**Tuning the density of states near the Fermi level of CrTeC (Pmn2_1) by biaxial strain in the (010) plane**

The question is which biaxial strain in the (010) plane brings the density of states near the Fermi level of CrTeC (Pmn2_1) to 0.324 states/eV per atom, within 0.004 states/eV per atom. It is answered by LDA calculations carried out with CP2K. The crystal structures had been relaxed with PBE before these calculations. Runs are available at -2, -1, 0, +1 and +2 % and at no intermediate or further settings.

At -1 %, the first calculation gives 0.372 states/eV per atom. This is too high. Since one run does not show which direction to go, a second run is made at +1 %. It gives 0.325 states/eV per atom. This is sufficiently close to the target of 0.324 states/eV per atom, so the search ends after two runs.